We search among 13 crystals of space group Pm-3m that contain nitrogen for one with a lattice parameter a of 5.49 Å within 0.04 Å, computing one candidate at a time with PET-OMAD-S in UPET.

The mean atomic mass is already known for every candidate. The table lists it:

```
candidate,mean atomic mass (u)
LuTi3N4,47
Ti3InN4,39
Zn3GaN,56
Ti3AlN,37
Ta4C3N,97
Ti4C3N,30
Lu3ZrN4,84
ZrTi3N4,36
Ba3BiN,127
Al4As3N,43
ScHf3N4,80
Sc3HfN4,46
Lu3TiN4,79
```

Earlier results for crystals of space group Pm-3m that contain nitrogen show that those with a higher mean atomic mass mostly have a larger lattice parameter a. This guides the choice of the next candidate. For Ti3AlN, the first candidate, we obtain a lattice parameter a of 4.09 Å. Since the result is too low, we go to a higher mean atomic mass: Ba3BiN, at 127 u, gives 5.48 Å. The result lies within the tolerance. We take this crystal as the answer and end the search.